Matching a wanted volume per atom among crystals of space group P-3m1

Which of 15 crystals of space group P-3m1 has a volume per atom of 9.6 Å³, within 0.8 Å³? I calculated the volume per atom with r2SCAN in VASP, one candidate at a time. The mean atomic mass is already known for all candidates, as listed here:

```
candidate   mean atomic mass (u)
Rb2ZnPtCl6                 64.41
TiAlMoC                    45.70
Rb2ZrF6                    41.79
Mg2CrMoN4                  31.57
TaW2                      182.88
AlIn2Ni3                   72.12
GeSn2Te3                  115.47
RbKZrF6                    36.64
Na2PtC2                    53.02
CuAuPd2Sn2                118.46
La2Se2S                    93.56
Sc2Al3InN6                 30.81
LaSc2AlO6                  35.18
SrCaO2                     39.92
TiAlWC                     67.67
```

Earlier results offer a useful hint for crystals of space group P-3m1. Those with a higher mean atomic mass mostly also have a larger volume per atom, so I chose with that in mind. The first candidate is CuAuPd2Sn2, and its volume per atom comes out as 17.2 Å³. That is too high, so next comes a crystal with a lower mean atomic mass: TiAlWC, with 67.67 u. It gives 13.4 Å³. Since the value is too high, I chose Rb2ZrF6, with a mean atomic mass of 41.79 u, which is lower. The result is 17.2 Å³. The rule of thumb failed for Rb2ZrF6, whose result moved away from the target. So the mean atomic mass is only part of the picture, and I continued. Since the value is too high, I chose Sc2Al3InN6, with a mean atomic mass of 30.81 u, which is lower. The result is 10.0 Å³. With this, the search is over: this crystal is the one I was after.